Thickness of a film with (100) faces needed for a chosen electron affinity in CsScF4 (I-4m2)

Target: an electron affinity of 1.684 eV for CsScF4 (I-4m2), within 0.001 eV. Setting: thickness of a film with (100) faces. Method: PBEsol in Quantum ESPRESSO 7.5. Runs can be done only at 4.1, 8.1, 12.2 and 16.2 Å, and at no other settings.

First up is 16.2 Å, giving 2.397 eV. Run one used an extreme setting, and its value was too high. That leaves settings on one side only, and 12.2 Å comes next, giving 2.312 eV. That moved in the right direction, though not far enough. Going on to 8.1 Å gives 1.687 eV. Since the last step helped but fell short, we continue to 4.1 Å. The result is 1.685 eV. That falls within tolerance, which finishes the search in four runs.